Which of the crystals that contain tungsten has the heat capacity at 300 K we want

Which of these 11 crystals that contain tungsten has a heat capacity at 300 K of 23.71 J/(K·mol of atoms), within 0.20 J/(K·mol of atoms)? We'll check them one by one, using PBEsol in Quantum ESPRESSO 7.5. First, the mean atomic mass. We already have it for all of them:

```
candidate    structure  mean atomic mass (u)
PtW               Pmma                   189
TaRuWMo          F-43m                   140
Ca2WMoO8           I-4                    41
TaW2            I4/mmm                   183
TaW              Fd-3m                   182
Ta7W             Im-3m                   181
ZrW2       cubic Laves                   153
WPbO4           I4_1/a                    76
AlRu2W         Heusler                   103
WMo               Cmmm                   140
PtWMo2          P4/mmm                   143
```

In crystals that contain tungsten, earlier results link the two. A higher mean atomic mass mostly means a higher heat capacity at 300 K. We let that steer the choice.

1. First candidate: TaW. Result: 24.51 J/(K·mol of atoms).
2. Too high. So next we want a lower mean atomic mass. That's ZrW2, at 153 u. It gives 24.15 J/(K·mol of atoms).
3. The straight line through the last two results hits the target near 118 u in mean atomic mass. Of the crystals left, AlRu2W is nearest, with 103 u. It comes out at 24.03 J/(K·mol of atoms).
4. That's above the target. We go for a lower mean atomic mass: WPbO4, with 76 u. Result: 19.99 J/(K·mol of atoms).

That was four runs in total. Put the results next to the search rule and we get a window for the mean atomic mass, from 76 u to 103 u. None of the untried crystals fits in that window. The nearest value we saw was for AlRu2W: 24.03 J/(K·mol of atoms).